Our aim is to tune the pressure until the band gap of AlInAsP (Pmm2) equals 0.91 eV within 0.01 eV, with every step computed using PBE in Quantum ESPRESSO 7.5. The calculations, however, can only be carried out at 0, 0.5, 1 and 1.5 GPa, and at no other settings.

The first run, at 0 GPa, gives 0.87 eV. An extreme setting was used for the first run, and the value it produced is too low. This leaves settings on one side only, and the natural next step is 1 GPa. That run gives 0.96 eV. A linear estimate from the last two runs places the target at roughly 0.44 GPa, so the next run is at the nearest available setting, 0.5 GPa. It gives 0.91 eV. With this result inside the tolerance, the search stops, having taken three runs in total.